Finding a crystal with a given change in volume per atom among chlorine-doped crystals

Using PET-MAD-S 1.6 in UPET, we calculate the change in volume per atom of 14 chlorine-doped crystals one at a time until we find one that reaches 1.279 % within 0.200 %. The table below gives the distance to the site's neighbours of every candidate, taken from earlier calculations.

| candidate | crystal structure | defect | mean distance to neighbours (Å) |
|---|---|---|---|
| In2IBr | Amm2 | Cl-doped, cell of 24 atoms | 2.770 |
| Ga7Te10 | R32 | Cl-doped, cell of 34 atoms | 2.864 |
| ZrSiS | P4/nmm | Cl-doped, cell of 24 atoms | 2.776 |
| Ir3S8 | R-3 | Cl-doped, cell of 33 atoms | 2.532 |
| Zn3Hg3Se2S4 | P3m1 | Cl-doped, cell of 36 atoms | 2.885 |
| CdTe | wurtzite | Cl-doped, cell of 36 atoms | 2.910 |
| BaRuO3 | P6_3/mmc | Cl-doped, cell of 30 atoms | 2.439 |
| CuPN2 | I-42d | Cl-doped, cell of 32 atoms | 2.187 |
| HfTaB2 | P4/mmm | Cl-doped, cell of 32 atoms | 2.505 |
| Ni3Sn2S2 | R-3m | Cl-doped, cell of 28 atoms | 2.239 |
| Cu3AsS4 | Pmn2_1 | Cl-doped, cell of 32 atoms | 2.513 |
| TiSn3Se2S6 | Cm | Cl-doped, cell of 24 atoms | 2.722 |
| MgZnAl4O8 | F-43m | Cl-doped, cell of 28 atoms | 2.330 |
| PdTe | NiAs type | Cl-doped, cell of 32 atoms | 2.911 |

Since earlier results for chlorine-doped crystals mostly pair a larger distance to the site's neighbours with a smaller change in volume per atom, we can use the distance to the site's neighbours to steer the search among these candidates. The search opens with Cl-doped CuPN2, whose calculated change in volume per atom is 5.924 %. Since the result is too high, Cl-doped ZrSiS comes next. Its distance to the site's neighbours of 2.776 Å is larger. The calculation gives 0.580 %. If we draw a straight line through the last two results, the target falls at a distance to the site's neighbours of roughly 2.699 Å. The closest remaining candidate is Cl-doped TiSn3Se2S6, at 2.722 Å, which yields 0.680 %. A straight line through the last two results puts the target at a distance to the site's neighbours of about 2.399 Å. Of the crystals left, Cl-doped BaRuO3 comes nearest, with 2.439 Å, and it gives 3.789 %. As the last result is too high, we pick Cl-doped Ir3S8, whose distance to the site's neighbours of 2.532 Å is larger, and find 0.992 %. The straight line through the two most recent results reaches the target at a distance to the site's neighbours of about 2.522 Å. Choosing the nearest remaining crystal, Cl-doped Cu3AsS4 with 2.513 Å, we find 1.389 %. With this result inside the tolerance, we have found the crystal we were looking for.